## Looking for the right effective electron mass among crystals that contain beryllium

Out of 9 crystals that contain beryllium, which one has an effective electron mass of 0.14 mₑ, within 0.01 mₑ? We calculate effective electron mass one candidate at a time with LDA in GPAW 26.7.0.

Let's start from what we have: the minimum direct gap of every candidate, known from earlier calculations.

| candidate | structure | minimum direct gap (eV) |
|---|---|---|
| BeMoO4 | F-43m | 4.47 |
| MgBeHgS3 | P3m1 | 1.28 |
| BeGaAgS3 | P-1 | 1.94 |
| BeTe | zinc blende | 3.59 |
| BeHgS2 | P3m1 | 0.77 |
| Be2Cd2SeS3 | Pmm2 | 1.37 |
| BeCdSeS | R3m | 1.86 |
| ZnBeCdTe3 | P3m1 | 1.22 |
| BeCd2Se3 | I-4m2 | 1.01 |

For crystals that contain beryllium, a larger minimum direct gap has mostly gone with a larger effective electron mass in earlier results, so that's a useful guide here. Starting with BeMoO4, the result is 3.47 mₑ. Too high. Next is BeHgS2, whose minimum direct gap is smaller at 0.77 eV, and it gives 0.14 mₑ. BeHgS2 works, with 0.14 mₑ. We needed two runs to find it.